### Mean nearest-neighbour distance of Zn3P2 (P4_2/nmc) as a function of biaxial strain in the (100) plane

The target is a mean nearest-neighbour distance of 2.383 Å for Zn3P2 (P4_2/nmc), to within 0.002 Å. The setting varied is biaxial strain in the (100) plane, and each run uses PET-OMat-S in UPET. Of all possible settings, only -3, 0, +1.5 and +3 % are covered by calculations.

At +1.5 %, the starting point, the result is 2.376 Å. It is known that stretching a crystal usually moves its atoms apart. With the current value too low, the next run uses +3 % and yields 2.383 Å. That result meets the target of 2.383 Å within the tolerance, so no further runs are needed.